The goal is to find the pressure at which the maximum atomic spin moment of Fe2Co2N (P4/mmm) comes to 2.120 μB, give or take 0.005 μB. The tool for this is PBE, run in Quantum ESPRESSO. The calculations could be run only at 0, 2.5, 5, 7.5 and 10 GPa.

We start at 7.5 GPa. The result is 2.148 μB. That is too high. A single run does not show which way to go, so a second run follows at 2.5 GPa. It gives 2.199 μB.

The last two runs define a straight line. It hits the target at roughly 10.2 GPa. At 10 GPa, the nearest setting, the value is 2.123 μB. The value at 10 GPa is 2.123 μB, close enough to 2.120 μB. The whole search needed three runs.